For BaCaTi2O6 (Pm), the pressure is to be found at which the volume per atom comes to 12.2 Å³, with a tolerance of 0.1 Å³. The runs are done with PW91 in SIESTA 5.4.2. Runs can be performed at the following settings only: 0, 4, 8 and 12 GPa.

First, 0 GPa is tried. This gives 12.6 Å³. Because pressure lowers the volume per atom, a value that is too high indicates on which side the next setting should lie. The setting 8 GPa was taken and yielded 11.9 Å³. The linear estimate from the last two runs is about 4.6 GPa. At 4 GPa, the closest setting available, 12.2 Å³ is obtained. This result is accepted, as it falls within the tolerance of the target. The search required three runs.